### Search among crystals of space group R3c that contain selenium by band gap

A band gap of 2.06 eV, within 0.04 eV, is the target for a search among 8 crystals of space group R3c that contain selenium. Each candidate is calculated in turn with r2SCAN in VASP 6.6.1.

The table below lists the volume per atom of each candidate, taken from earlier calculations.

```
candidate  volume per atom (Å³)
K3NbSe4                  32.601
Na3AsSe3                 25.026
K3SbSe4                  32.717
Au3AsSe3                 24.284
LiTaSe3                  22.102
Cu3AsSe3                 19.337
Ag3SeNO3                 14.917
Ag3AsSe3                 23.905
```

For crystals of space group R3c that contain selenium, earlier results indicate that the band gap is mostly larger where the volume per atom is larger. Candidates are chosen accordingly.

The first candidate is Na3AsSe3, with a calculated band gap of 1.99 eV.

With the result too low, K3NbSe4 is calculated next, as its volume per atom of 32.601 Å³ is larger. The value obtained is 2.04 eV.

The crystal sought is thereby found, and no further candidates are examined.